## Tuning the minimum direct gap of GeI3 (R-3) through the biaxial strain in the (10-10) plane

The aim of this part of the work was to locate the biaxial strain in the (10-10) plane for which the minimum direct gap of GeI3 (R-3) equals 3.009 eV within a tolerance of 0.002 eV. The calculations were carried out with HSE06+D3 in VASP 6.6.1. Since runs are possible only at -3, -1.5, 0, +1.5 and +3 %, the answer is restricted to these values.

An initial calculation at -1.5 % yields 2.954 eV. With the value below the target and only one run available, we probed the dependence with a calculation at 0 %, which gives 3.005 eV. The last step moved the value in the right direction but not far enough, so we continued to +1.5 %, which gives 3.010 eV. The result is thus within the tolerance, and the search concluded after three runs in total.

The runs described above are summarized in the following table in the sequence in which they were made.

| strain (%) | minimum direct gap (eV) |
|---|---|
| -1.5 | 2.954 |
| 0 | 3.005 |
| 1.5 | 3.010 |